## Finding a crystal with a given longitudinal speed of sound among crystals of four elements

Calculations with PET-MAD-S 1.6 in UPET are used to search 9 crystals of four elements. The target is a longitudinal speed of sound of 4.958 km/s, with a tolerance of 0.100 km/s. One candidate is calculated at a time. The volume per atom of each candidate is known from earlier calculations. The values are listed below.

\begin{tabular}{lr}
\hline
candidate & volume per atom (Å³) \\
\hline
Zr4Hf4C3N5 (Cm) & 12.244 \\
CsSrBr2Cl (Pm) & 40.525 \\
Cu6TeSeS4 (P3m1) & 18.766 \\
Ga4In4Sb7As (Pm) & 31.161 \\
ZrHf2NbN4 (Cmmm) & 11.559 \\
Ba2Ag2BiSb (P-6m2) & 32.524 \\
Mg2AlAgS4 (Ama2) & 22.029 \\
TiNbCN (P4/mmm) & 10.503 \\
Al2Ga4AsP5 (Pmm2) & 20.732 \\
\hline
\end{tabular}

The choice is guided by a trend. For crystals of four elements, those with a larger volume per atom mostly show a lower longitudinal speed of sound. The starting candidate is Zr4Hf4C3N5. The value obtained is 6.420 km/s. The result lies above the target. We therefore turn to a crystal with a larger volume per atom: Al2Ga4AsP5, at 20.732 Å³. Its value is 6.083 km/s. This is too high. The next candidate should have a larger volume per atom. We take Ga4In4Sb7As, with a volume per atom of 31.161 Å³. It gives 3.762 km/s. The result lies below the target. We therefore turn to a crystal with a smaller volume per atom: Mg2AlAgS4, at 22.029 Å³. Its value is 5.540 km/s. The search ends here without a match. The results so far, together with the rule that guided the search, place the wanted crystal at a volume per atom between 22.029 Å³ and 31.161 Å³. None of the untried candidates lies in that range. The closest result was that of Mg2AlAgS4, at 5.540 km/s.